# A crystal with a chosen effective electron mass among crystals that contain aluminium

Which of 10 crystals that contain aluminium has an effective electron mass of 0.478 mₑ, within 0.020 mₑ? The effective electron mass is calculated for one candidate at a time with r2SCAN in GPAW. The structures used here had first been relaxed with PBEsol.

For each candidate, the minimum direct gap is already known from previous calculations:

```
candidate,structure,minimum direct gap (eV)
Al3SbAs2,Imm2,1.40
YAlO3,cubic perovskite,4.01
AlIn2As2P,P3m1,1.02
Al2Ga5InN8,I-4m2,2.28
Sc5AlN6,Cm,2.00
Al5InP6,P3m1,2.48
AlIn2N3,R3,1.01
Al2AgAuS4,P222_1,1.77
Al2Se3,Cc,2.53
AlGa2InAs4,Pm,1.04
```

The choice of candidate follows a pattern seen earlier for crystals that contain aluminium. Where the minimum direct gap is larger, the effective electron mass is mostly larger as well. For Al5InP6, calculated first, the result is 0.336 mₑ. This is too low, so a crystal with a larger minimum direct gap is next: YAlO3, with 4.01 eV. It gives 0.471 mₑ. The search stops here, since this crystal meets the requirement. It took two runs.